We look for the biaxial strain in the (001) plane that brings the strain normal to the plane of GeSnO4 (Cmmm) to 1.2 %, allowing a deviation of 0.2 %. The runs are PBEsol calculations carried out in VASP. Calculations are available only at -2, -1, +1 and +2 %, so the answer has to be chosen from among these settings.

The search opens with a run at -2 %, which gives 1.5 %. As the value we have is too high, we use the fact that a crystal that is stretched in a plane usually gets thinner across it to decide where to go next. This points to -1 %, for which the calculation gives 0.7 %. Since no further setting lies between -2 % and -1 %, and neither of their results is within the tolerance of the target, no setting satisfies the condition. The closest is -2 %, which gives 1.5 %. Linear interpolation between the two results suggests that 1.2 % would be met at about -1.6 %.